The aim is to locate the pressure for which LaAlO3 (R-3c) has a minimum direct gap of 3.85 eV, accurate to 0.01 eV, and Quantum ESPRESSO 7.5 calculations at the PBEsol level serve this purpose. Calculations are available only at 0, 3, 6, 9 and 12 GPa, so the answer has to be drawn from these settings.

At 0 GPa, the initial calculation yields 3.99 eV.

A value that is too high at the very end of the range leaves only the settings on one side to be tried, and the search accordingly moved to 6 GPa, where the result was 3.92 eV.

On a linear estimate the target lies at about 12.0 GPa, and at 12 GPa, the nearest setting available, one obtains 3.85 eV.

This value is within the tolerance of the target, so no further runs were needed, and the search was complete after three runs.